# The minimum direct gap of crystals that contain germanium: a screening for a specified value

This search aims to identify, among 13 crystals that contain germanium, one whose minimum direct gap equals 4.8 eV within 0.2 eV. The minimum direct gap of each candidate is computed individually with HSE06 in VASP 6.6.1. The underlying structures are those obtained from an earlier relaxation with r2SCAN. Values of mean atomic mass, already available for each candidate, are as follows.

| candidate | structure | mean atomic mass (u) |
|---|---|---|
| Si5Ge7 | C2 | 54.1 |
| Hf3GeO8 | Immm | 61.3 |
| HfSi2GeO8 | Pmmm | 36.3 |
| Si3Ge3N8 | P-6 | 29.6 |
| SiGe | Pnnm | 50.4 |
| CdGeTeS | R3m | 86.2 |
| CdCu2GeTe4 | I-42m | 102.8 |
| HfTiGe2O8 | C2/m | 41.6 |
| LuNbSiGeO8 | I-4m2 | 41.4 |
| ZrPtGe | half-Heusler | 119.6 |
| HfSi2GeO8 | P3m1 | 36.3 |
| HfIn4Si2GeO14 | Cm | 45.0 |
| ZrTiGe2O6 | P4/mmm | 38.0 |

Earlier results for crystals that contain germanium show that those with a higher mean atomic mass mostly have a smaller minimum direct gap. This guides the choice of candidates.

The first candidate is ZrTiGe2O6, with a calculated minimum direct gap of 2.7 eV. The result lies below the target. Moving to a lower mean atomic mass, the next candidate is Si3Ge3N8 (29.6 u), which gives 4.9 eV. The crystal thus meets the target of 4.8 eV, and the search concludes.